## Finding the wanted density among crystals of space group P-6m2 that contain nickel

The task is to find, among 12 crystals of space group P-6m2 that contain nickel, a crystal with a density of 3.2 g/cm³, to within 0.1 g/cm³. Each candidate is calculated separately with MACE-MPA-0 in MACE 0.3.16. Each candidate's mean atomic mass is already available. The table lists it.

| candidate | mean atomic mass (u) |
|---|---|
| Ni3Cu3Sn2 | 75.52 |
| ScNi6AsP3 | 51.36 |
| Ni3Au3Sn2 | 125.55 |
| Ni2Pd2SiGe | 71.82 |
| Ni3Ag3Sn2 | 92.14 |
| LaNi4Au | 95.11 |
| La2AlGaNi8 | 70.34 |
| YCo4Ni | 63.89 |
| Al9Ni | 30.15 |
| Al2Ga2Ni7 | 54.93 |
| LaGaNi4 | 73.90 |
| Ni3CuSn2 | 79.51 |

The search is guided by earlier results for crystals of space group P-6m2 that contain nickel: where the mean atomic mass is higher, the density is mostly higher too. For Ni3Ag3Sn2, the first candidate, the calculation gives 9.5 g/cm³. The result exceeds the target. We pick a crystal with a lower mean atomic mass, Al9Ni at 30.15 u, and obtain 3.2 g/cm³. This is the crystal the search was looking for.